## Matching a wanted electron affinity within films with (11-20) faces

Target: an electron affinity of 4.651 eV, with a tolerance of 0.050 eV, from a pool of 13 films with (11-20) faces. We calculate candidates one by one with LDA in VASP 6.6.1. Before these calculations, the structures had been relaxed with PBEsol. The table shows the band gap of every candidate, taken from earlier calculations.

| candidate | crystal structure | film | band gap (eV) |
|---|---|---|---|
| Zn5Se2S3(11-20) | R3m | 7.7 Å | 2.265 |
| GeSn4Te5(11-20) | R-3m | 8.8 Å | 0.334 |
| NaScO2(11-20) | R-3m | 9.4 Å | 3.127 |
| GaSb(11-20) | wurtzite | 10.8 Å | 0.781 |
| GeSnPbC(11-20) | P3m1 | 8.1 Å | 0.368 |
| SiGe(11-20) | P3m1 | 7.9 Å, H-capped | 1.135 |
| AlP(11-20) | wurtzite | 5.8 Å | 1.207 |
| SiSnC2(11-20) | R3m | 10.0 Å | 0.381 |
| TiSiC2(11-20) | P3m1 | 9.7 Å | 0.898 |
| Ga5In3Bi2N10(11-20) | – | 8 Å, Bi at the surface | 1.428 |
| AlInCu2O4(11-20) | P-3m1 | 7.7 Å | 0.410 |
| GeSnSeS(11-20) | R3m | 4.0 Å | 1.022 |
| Si(11-20) | P6_3/mmc | 7.6 Å, H-capped | 1.571 |

In earlier results for films with (11-20) faces, the electron affinity was mostly smaller where the band gap was larger. This tells us which candidate to try next.

We start with SiSnC2(11-20): 4.904 eV.

That is too high, so the next pick has a larger band gap: GaSb(11-20), at 0.781 eV. It gives 4.100 eV.

A straight line through the last two results puts the target at a band gap of about 0.507 eV. The nearest remaining candidate is AlInCu2O4(11-20), at 0.410 eV, and it gives 4.504 eV.

So here is where the search ends. Going by the results so far and the rule we searched with, the crystal we want should have a band gap between 0.381 eV and 0.410 eV. None of the untried candidates falls in that window. The closest we got was AlInCu2O4(11-20), at 4.504 eV.